The question to be answered is which of 12 crystals of space group F-43m has a shear modulus of 110 GPa, within 4 GPa. The shear modulus is calculated for one candidate at a time with LDA in GPAW. For each candidate, the volume per atom has been calculated previously. These values are collected in the table.

| candidate | volume per atom (Å³) |
|---|---|
| TaNbW2 | 16.066 |
| Li2InAg | 16.252 |
| TaRuWMo | 15.088 |
| BaSrTiSnO6 | 12.570 |
| Li2InAu | 16.063 |
| LiZnPtSn | 15.144 |
| TiSiO4 | 20.304 |
| MgAgPdSn | 16.901 |
| TiTaRuW | 14.899 |
| BaSrZrTiO6 | 12.858 |
| LiMgRhSn | 15.509 |
| TaNbRuW | 15.465 |

Earlier results for crystals of space group F-43m show a tendency for a larger volume per atom to go with a lower shear modulus, and this tendency guides the search.

1. The first candidate chosen is MgAgPdSn. Its shear modulus is calculated as 27 GPa.
2. A value below the target calls for a crystal with a smaller volume per atom. The choice falls on BaSrTiSnO6 (12.570 Å³), which yields 109 GPa.

This crystal meets the target within the tolerance, and no further candidates are examined after two runs.